This search finds the share of Br replaced by Cl for which Cs2SnPbBr6 (Fm-3m) reaches a band gap of 1.30 eV, with a tolerance of 0.01 eV. Runs use r2SCAN in GPAW 26.7.0. Permitted settings for the runs are 0, 33.3, 66.7, 83.3 and 100 %. Intermediate values are not available.

Starting at 83.3 % gives 1.51 eV.

Above target, direction unknown. Next run at 33.3 %: 1.28 eV.

The target lies between the results at 33.3 % and 83.3 %. The next run, at 66.7 %, gives 1.30 eV.

The result lies within the tolerance, and no further runs are needed.